# Screening crystals that contain aluminium for a particular effective electron mass

Among 11 crystals that contain aluminium, the search is for a crystal with an effective electron mass of 0.88 mₑ, allowing 0.03 mₑ. Each candidate's effective electron mass is computed in turn with GLLB-SC in GPAW 26.7.0. The atomic positions and cell shapes come from a prior relaxation at the r2SCAN level. Earlier calculations provide the minimum direct gap of each candidate, as listed below.

```
candidate,minimum direct gap (eV)
YAl3O6 (R3),8.6
Sc3AlN4 (P-43m),4.6
Al2BN3 (P6_3mc),6.7
AlInP2 (I-42d),2.9
YAl3O6 (C2/m),8.2
ScAlGaInAs4 (Pm),1.2
Al2GaN3 (C222),5.1
Al5GaSb6 (Cm),1.5
TaAlSiGeO8 (I-4m2),6.6
AlAs (zinc blende),3.3
AlB2N3 (Cmc2_1),7.2
```

In crystals that contain aluminium, as earlier calculations show, a larger minimum direct gap mostly coincides with a larger effective electron mass. The search takes this tendency as its guide.

Calculated first, Al5GaSb6 has an effective electron mass of 0.14 mₑ. The result falls short of the target, and the search turns to a larger minimum direct gap. The choice is AlB2N3, at 7.2 eV, which yields 0.88 mₑ. That matches the target of 0.88 mₑ, so this crystal is the one being looked for.